### Worked example: finding the biaxial strain in the (0001) plane at which CdZnS2 (P3m1) reaches a chosen density

Here is a search problem. For CdZnS2 (P3m1), at which biaxial strain in the (0001) plane does the density come to 4.811 g/cm³ within 0.010 g/cm³? The runs use Stillinger-Weber in LAMMPS. For this exercise, a calculation can be done at -4.5, -3, -1.5 and 0 %, but not in between or beyond these values.

As a starting point we take 0 %, which gives 4.535 g/cm³. With the result too low, we use a piece of physics: stretching a crystal usually lowers its density. That puts the next setting at -3 %, and the calculation gives 4.713 g/cm³. A straight line through the last two runs reaches the target at about -4.7 %. The nearest available setting is -4.5 %, and it gives 4.805 g/cm³. That is within the tolerance of the target, so no further runs are needed.